We're looking through 13 films that contain selenium for an ionisation energy of 6.16 eV, with a tolerance of 0.07 eV. The ionisation energy of each candidate is calculated with PBE in the unnamed plane-wave code as we go. So we start from what earlier calculations give for the mean nearest-neighbour distance of each candidate:

```
candidate             crystal structure                    film  mean nearest-neighbour distance (Å)
SnPb3Te3Se(110)                  P4/mmm                   9.7 Å                                 3.11
Mg2Zn3SnSe3S3(10-10)               P31m                  18.1 Å                                 2.45
MgHgTeSe(11-20)                     R3m                   6.7 Å                                 2.65
Rb2Se(110)                 antifluorite                  17.2 Å                                 3.45
Zn6Cd2SeS7(11-20)                     –  8 Å, Se at the surface                                 2.33
Cd3Hg2Se2S3(11-20)                  R3m                   8.6 Å                                 2.54
SnPbSeS(11-20)                      R3m                   8.5 Å                                 2.72
SnPb2Te2Se(10-10)                 P-3m1                  15.7 Å                                 3.02
CdSe(11-20)                   NiAs type                   4.1 Å                                 2.78
Bi2Sb2Te5Se(010)                     Cm                   6.4 Å                                 2.83
Pb4TeSeS2(11-20)                    R3m                   4.4 Å                                 2.80
Mg6Te2SeS3(10-10)                  P31m                  19.2 Å                                 2.51
Zn2TeSe(11-20)                        –  8 Å, Te at the surface                                 2.49
```

Earlier results for films that contain selenium show that those with a larger mean nearest-neighbour distance mostly have a lower ionisation energy, so we use that to choose. First up is MgHgTeSe(11-20), at 5.37 eV. The result lies below the target. The next candidate therefore has a smaller mean nearest-neighbour distance, namely Zn6Cd2SeS7(11-20) at 2.33 Å, and gives 6.11 eV. So the search is over, since this crystal is the one being looked for.